**Setting the band gap of Ga5InAs3P3 (Pm) by adjusting the share of As replaced by Sb**

Using PBE+SOC in SIESTA, I searched for the share of As replaced by Sb at which Ga5InAs3P3 (Pm) has a band gap of 0.893 eV, within 0.040 eV. The crystal structures had been relaxed with PBEsol before these calculations. Runs were only possible at 0, 33.3, 66.7 and 100 %, so the answer is limited to those points.

I began at 66.7 % and got 0.330 eV. That is too low, and one run doesn't show which way to go, so the second run is at 0 %. It gives 0.905 eV. That is within tolerance of the target, so the search stops here. To hit 0.893 eV exactly, interpolation between runs suggests about 1.4 %.